### Target formation energy across crystals that contain vanadium

This search looks for a formation energy of -0.758 eV/atom, within 0.030 eV/atom, among 13 crystals that contain vanadium, calculating one candidate at a time with PBE+D3(BJ) in VASP 6.6.1.

Earlier calculations give the volume per atom of each candidate:

<table>
<tr><th>candidate</th><th>volume per atom (Å³)</th></tr>
<tr><td>VW3Te2Se6 (P3m1)</td><td>20.761</td></tr>
<tr><td>VMoTe3S (P3m1)</td><td>22.073</td></tr>
<tr><td>V2TeSe2S (P3m1)</td><td>19.643</td></tr>
<tr><td>VReS4 (P-6m2)</td><td>16.173</td></tr>
<tr><td>VWSe2S2 (P-3m1)</td><td>18.266</td></tr>
<tr><td>TaVMo2O11 (R3m)</td><td>14.863</td></tr>
<tr><td>VSnSe4 (P3m1)</td><td>22.611</td></tr>
<tr><td>VInTe4 (P2/m)</td><td>27.110</td></tr>
<tr><td>VW2MoS8 (Pmm2)</td><td>17.076</td></tr>
<tr><td>V2W2Se5S3 (P3m1)</td><td>18.525</td></tr>
<tr><td>VW3Se4S4 (P3m1)</td><td>18.398</td></tr>
<tr><td>VW3Se6S2 (Pm)</td><td>18.990</td></tr>
<tr><td>VMn2SbTe5 (P3m1)</td><td>25.254</td></tr>
</table>

For crystals that contain vanadium, earlier results show volume per atom and formation energy mostly rising together. A larger volume per atom therefore points to a higher formation energy.

The first run, on VMoTe3S, yields -0.442 eV/atom.

A smaller volume per atom should lower the result, so V2TeSe2S (19.643 Å³) follows and gives -0.647 eV/atom.

The last two results, joined by a straight line, place the target at a volume per atom of about 18.327 Å³. VWSe2S2, at 18.266 Å³, is nearest and gives -0.791 eV/atom.

By a linear estimate from the last two results, the target lies near a volume per atom of 18.582 Å³. The closest candidate left is V2W2Se5S3 (18.525 Å³), which yields -0.745 eV/atom.

After four runs, V2W2Se5S3 gives -0.745 eV/atom, meeting the target.